# Search over biaxial strain in the (001) plane for a target density of RbMnCuS2 (I-4m2)

For RbMnCuS2 (I-4m2), I searched for the biaxial strain in the (001) plane that brings the density to 4.221 g/cm³ ± 0.009 g/cm³. All runs used CHGNet 0.3.0 in the chgnet package. I can only run calculations at the following settings: -4.5, -3, -1.5 and 0 %.

The first run, at 0 %, gave 4.037 g/cm³.

The value so far is too low. Since stretching a crystal usually lowers its density, I moved to -3 %, which gave 4.158 g/cm³.

The linear estimate from the two latest runs is -4.6 %. Taking the nearest setting, -4.5 %, I obtained 4.219 g/cm³.

The result lies within the tolerance of the target, so no further runs are needed.